The in-plane stress of HfO2 (Pbca) as a function of biaxial strain in the (001) plane

My aim in this section is to find the biaxial strain in the (001) plane at which HfO2 (Pbca) attains an in-plane stress of -7.3 GPa, to within 0.7 GPa. The calculations were done with PBEsol, using VASP 6.6.1. Calculations are available only at the following settings: -1.6, -0.8, +0.8 and +1.6 %.

The run at +0.8 %, with which I began, gives 3.6 GPa.
The value so far is too high. Since more stretching needs more tensile stress, I move to -0.8 %, which gives -3.7 GPa.
From the last two runs, a linear estimate puts the target at roughly -1.59 %. At -1.6 %, the nearest available setting, the result is -7.3 GPa.
The result falls within the tolerance, and three runs were enough to reach it.